The volume per atom of ZrMoC2 (P4/mmm) was to be brought to 11.26 Å³, within 0.01 Å³, by choice of the strain along [001] under uniaxial stress. The runs used PBEsol in GPAW 26.7.0. Only the settings 0, +0.75, +1.5 and +2.25 % were available for the runs.

A first run at +2.25 % gave 11.43 Å³. The result up to this point was too high, and stretching a crystal usually gives it more volume. The search therefore went on with +1.5 %, which gave 11.37 Å³.

From the last two runs, a linear estimate pointed to about +0.13 %. At 0 %, the nearest setting available, the result was 11.26 Å³. This was close enough to 11.26 Å³, and the search was closed after three runs.